# Finding the right pressure for the minimum direct gap of AgBr (rock salt)

For AgBr (rock salt), we want a minimum direct gap of 4.082 eV (within 0.030 eV) and ask which pressure gives it. Calculations with HSE06 in Quantum ESPRESSO were used to find out. We did not relax the structures in this step. They had already been relaxed with PBEsol. The runs were limited to 0, 2, 4, 6 and 8 GPa, so no other settings were available to us.

We started at 0 GPa and got 3.784 eV.

The value from the first run, at the extreme setting, was too low. With only one direction left to go, we moved on to 4 GPa. This run gave 4.065 eV.

This meets the target of 4.082 eV within the tolerance, which ends the search.